We seek the biaxial strain in the (001) plane for which the calculated mean nearest-neighbour distance of Al3In2CuO8 (Cm) equals 1.9125 Å within 0.0007 Å. All runs use MACE-MPA-0 in MACE 0.3.16. Calculations are available only at the following settings: -0.8, 0, +0.8 and +1.6 %.

At 0 %, the starting point, the result is 1.9033 Å. Result so far: too low. Physical basis for the next step: stretching a crystal usually moves its atoms apart. Next setting: +0.8 %, giving 1.9080 Å. A straight line through the last two runs reaches the target at about +1.57 %. The nearest available setting is +1.6 %, which gives 1.9123 Å. The target is reached within the tolerance after three runs, and the search ends here.